# Matching a wanted ionisation energy within films with (100) faces that contain oxygen

Target: an ionisation energy of 7.86 eV within 0.20 eV, among 12 films with (100) faces that contain oxygen. Each candidate is calculated in turn with HSE06 in VASP. The crystal structures were relaxed beforehand with PBEsol. For each candidate, the band gap from earlier calculations is as follows.

\begin{tabular}{lrrr}
\hline
candidate & crystal structure & film & band gap (eV) \\
\hline
AlNO4(100) & P2\_1 & 11.6 Å & 3.796 \\
GeSnO4(100) & Cmmm & 9.7 Å & 2.017 \\
HfWO4(100) & P2\_1 & 9.8 Å & 0.860 \\
ThHfAg2P2O2(100) & – & 8 Å, Hf at the surface & 0.813 \\
Mg4ZnO5(100) & – & 9 Å, Mg at the surface & 1.212 \\
ZrO2(100) & P4\_2/mnm & 9.7 Å & 5.691 \\
SiO2(100) & P4\_12\_12 & 10.0 Å & 3.862 \\
SnO2(100) & – & 12 Å, O at the surface & 2.943 \\
TiO2(100) & P4\_2/mnm & 11.5 Å & 3.600 \\
ThZrAg2P2O2(100) & – & 8 Å, Zr at the surface & 0.671 \\
AlIn2Cu3O6(100) & – & 14 Å, O at the surface & 1.271 \\
AgIO4(100) & I-42m & 5.2 Å & 2.422 \\
\hline
\end{tabular}

For films with (100) faces that contain oxygen, earlier results link a larger band gap mostly to a higher ionisation energy. The search uses this to choose candidates. The search starts with HfWO4(100), whose ionisation energy comes out as 5.02 eV. To bring the value up, SnO2(100) with a larger band gap (2.943 eV) is calculated next: 9.23 eV. By a straight line through the last two results, the target lies at a band gap of about 2.265 eV. AgIO4(100) (2.422 eV) is nearest and yields 7.98 eV. The value falls inside the tolerance, so the search stops with this crystal.